### Looking through crystals of space group P3m1 for the target maximum zone-centre phonon frequency without LO shift

Task: among 13 crystals of space group P3m1, locate one whose maximum zone-centre phonon frequency without LO shift lies within 30 cm⁻¹ of 253 cm⁻¹. Each candidate gets its own SevenNet-l3i5 calculation in SevenNet 0.13.0. For each candidate, the bulk modulus is already known from earlier calculations. The table collects these values.

| candidate | bulk modulus (GPa) |
|---|---|
| Si3Ge2Sn | 66.6 |
| MgSnAs2 | 44.2 |
| HfVCN | 290.8 |
| VMoN2 | 304.6 |
| Cd4Hg2TeSe5 | 41.3 |
| Hf2TiCN2 | 232.5 |
| HgPbTe2 | 24.6 |
| WSiC2 | 244.4 |
| Ti3Ta3Al2C4 | 183.9 |
| NbMoN2 | 321.5 |
| Al6CoNiRu | 102.0 |
| ZnCd5Se3S3 | 49.8 |
| K2Pb2CS | 17.7 |

Within crystals of space group P3m1, earlier results show that a higher bulk modulus mostly means a higher maximum zone-centre phonon frequency without LO shift. The search relies on this rule for these crystals only. We start with HgPbTe2 and get 120 cm⁻¹. Since the value is too low, we try Al6CoNiRu, which has a higher bulk modulus (102.0 GPa). Result: 329 cm⁻¹. The linear estimate from the last two results points to a bulk modulus near 73.9 GPa. The closest remaining candidate is Si3Ge2Sn, at 66.6 GPa. Result: 427 cm⁻¹. Si3Ge2Sn breaks the expected trend and moves the value away from the target. We note that the bulk modulus is not everything and continue. We need a lower value and turn to Cd4Hg2TeSe5, with a lower bulk modulus of 41.3 GPa. It returns 171 cm⁻¹. We fit a straight line to the last two results and find a bulk modulus of about 49.4 GPa. Among the rest, ZnCd5Se3S3 (49.8 GPa) is nearest. It gives 266 cm⁻¹. This crystal fits 253 cm⁻¹, so the search closes after five runs.